## Finding the share of P replaced by As that gives TaP (I4_1md) a set entropy at 298 K

Task: find the share of P replaced by As at which the entropy at 298 K of TaP (I4_1md) reaches 26.55 J/(K·mol of atoms) within 0.30 J/(K·mol of atoms), using PBEsol calculations in VASP. The search is restricted to the settings 0, 25, 50, 75 and 100 %.

First, at 50 %, the result is 27.31 J/(K·mol of atoms).

Too high, but which way to go is not yet known. At 0 %: 24.19 J/(K·mol of atoms).

The target lies between the results at 0 % and 50 %, so 25 % comes next and gives 25.76 J/(K·mol of atoms).

Neither 25 % nor 50 %, adjacent settings whose results straddle 26.55 J/(K·mol of atoms), is within the tolerance. The nearer result is that of 50 %, 27.31 J/(K·mol of atoms), and interpolating between the two gives roughly 38 %.

Here are the runs in the order they were carried out.

| share replaced (%) | entropy at 298 K (J/(K·mol of atoms)) |
|---|---|
| 50 | 27.31 |
| 0 | 24.19 |
| 25 | 25.76 |